**Pressure needed for a given band gap in MgZnO2 (P3m1)**

This search varies the pressure for MgZnO2 (P3m1). The target is a band gap of 1.764 eV, give or take 0.009 eV. The calculations use PBEsol in FLEUR. The settings available for runs are 0, 2.5, 5 and 10 GPa, and no others.

The search begins with a run at 0 GPa, which gives 1.717 eV. The first run at an extreme setting gave a value that was too low. This leaves settings on one side only. We therefore try 5 GPa. The result is 1.806 eV. By a linear estimate, the target lies at about 2.6 GPa. The next run is at 2.5 GPa, the nearest available setting. It yields 1.763 eV. This is close enough to the target of 1.764 eV. The search is complete.